# Finding the thickness of a film with (001) faces at which TiSi2 (Cmcm) reaches a target density of states near the Fermi level

Exercise: at which thickness of a film with (001) faces does the density of states near the Fermi level of TiSi2 (Cmcm) reach 0.434 states/eV per atom, within 0.020 states/eV per atom? Calculations with optB88-vdW in CP2K answer this. Before these calculations, the crystal structures were relaxed with LDA. The search is restricted to 3.5, 5.3, 7.1 and 8.8 Å, since no other settings can be run.

A first run at 5.3 Å yields 0.497 states/eV per atom. This is too high, and one run cannot show which way to go, so a second run is made at 7.1 Å. It gives 0.446 states/eV per atom. This is within the tolerance, and the search stops here, after two runs.